# Searching crystals that contain gallium for a chosen minimum direct gap

Among 9 crystals that contain gallium, we look for a minimum direct gap of 4.982 eV, within 0.100 eV. Calculations with HSE06@PBE in GPAW handle one candidate at a time. These calculations start from structures relaxed with PBEsol. Before any calculation, the mean atomic mass of every candidate is at hand:

```
candidate	structure	mean atomic mass (u)
AlGaIn4P6	P3m1	61.8
LiGaO2	Pna2_1	27.2
Al2GaInP4	Amm2	45.3
Ba2Ga2HgO6	R-3m	64.6
GaAl3N4	Cm	25.8
Al3Ga2Sb2As3	Cm	68.9
Ga2PbO4	Cc	58.7
GaInP2	Cm	61.6
Ga6SbAsP4	Pm	61.6
```

Earlier results for crystals that contain gallium show a pattern. Those with a higher mean atomic mass mostly have a smaller minimum direct gap. That helps steer the search.

The first calculation is for Ba2Ga2HgO6. It yields 2.146 eV. This is below the target. A candidate with a lower mean atomic mass should help, and LiGaO2 has one, at 27.2 u. Its result is 5.025 eV. That makes this crystal the answer. It took two runs to find it.